At which biaxial strain in the (0001) plane does the density of states near the Fermi level of Ti3Co3SiGe2 (P-6) come to 0.81 states/eV per atom, within 0.01 states/eV per atom? Calculations with SCAN, carried out in GPAW, are used to answer this. The geometries used here come from a relaxation carried out beforehand with PBEsol. Runs are possible at -2, -1, 0, +1 and +2 %, and at no intermediate or other setting.

The initial calculation at 0 % yields 0.68 states/eV per atom.

This value is too low. Since a single run does not show in which direction to move, a second run is made at −2 %. It gives 0.59 states/eV per atom.

A straight line through the last two runs reaches the target at about +2.9 %. The nearest available setting is +2 %, which gives 0.81 states/eV per atom.

This lies within the tolerance of the target value, and no further runs are needed.